**Films with (11-20) faces screened for ionisation energy**

Among 11 films with (11-20) faces, one with an ionisation energy of 6.65 eV (tolerance 0.04 eV) is sought. Each candidate is calculated in turn at the PBE+D3(BJ) level in CP2K 2026.2. All calculations used geometries relaxed beforehand with PBE. Values of band gap for each candidate, from earlier calculations, are listed below.

```
candidate	crystal structure	film	band gap (eV)
Ga2AsN(11-20)	P3m1	7.3 Å	0.55
AlInAsP(11-20)	R3m	10.3 Å	0.93
LiAlS2(11-20)	R3m	3.8 Å	3.55
Al3B3AsN5(11-20)	–	9 Å, As at the surface	1.46
GaInSb2(11-20)	R3m	4.5 Å	1.03
Ga2CS(11-20)	R3m	3.5 Å	1.52
GaInAsN(11-20)	P3m1	3.8 Å	1.70
ZnCdSe2(11-20)	P3m1	6.3 Å	1.91
AlIn2As3(11-20)	P3m1	8.5 Å	1.12
Al3B3PN5(11-20)	–	9 Å, P at the surface	1.71
GeSn4C3(11-20)	R3m	7.5 Å	0.40
```

Earlier results show that ionisation energies of films with (11-20) faces mostly rise with their band gaps. The choice of candidates follows this. The search starts with Ga2CS(11-20), which gives 5.45 eV. Too low. Moving to a larger band gap, the next run is LiAlS2(11-20) (band gap 3.55 eV), with a result of 6.66 eV. This meets the target of 6.65 eV, so the search ends with this crystal after two runs.